For PbF2 (fluorite), the question is which biaxial strain in the (001) plane gives a strain normal to the plane of -2.53 %, within 0.30 %. Calculations with PET-OMAD-S, run in UPET, are used to answer it. For this question, results exist at -2.4, -1.2, +1.2 and +2.4 % only.

A first calculation at -2.4 % yields 2.71 %. The value so far is too high. Since a crystal that is stretched in a plane usually gets thinner across it, the next setting to try is -1.2 %, which gives 1.39 %. A linear estimate from the last two results puts the target near +2.4 %. We run the closest available setting, +2.4 %, and obtain -2.46 %. Since this lies within the tolerance, the search is finished.